Which crystal should we pick? The candidates are 10 crystals of space group P4/nmm that contain nitrogen. The goal is a formation energy of -1.5042 eV/atom, within 0.0070 eV/atom. We compute the formation energy of each candidate separately, with LDA in VASP.

We already know the volume per atom of every candidate from earlier calculations. Here they are.

| candidate | volume per atom (Å³) |
|---|---|
| TaAlN | 12.748 |
| TaMoN | 11.982 |
| TaCrN | 10.692 |
| TiVN | 10.534 |
| TiTa2N | 13.549 |
| TiTaN | 12.038 |
| TaNbN | 12.747 |
| TiMo2N | 12.325 |
| TiV2N | 11.102 |
| LaNiBN | 12.378 |

In earlier results for crystals of space group P4/nmm that contain nitrogen, volume per atom and formation energy mostly rise together. So we pick candidates by their volume per atom. We begin with TiTa2N. Its calculated formation energy is -0.9964 eV/atom. Since the value exceeds the target, the next candidate should have a smaller volume per atom. This is TaCrN, at 10.692 Å³, which yields -1.0422 eV/atom. Above the target, so the next candidate should have a smaller volume per atom. TiVN, at 10.534 Å³, gives -1.5048 eV/atom. This crystal meets the target, -1.5042 eV/atom, and we stop after three runs.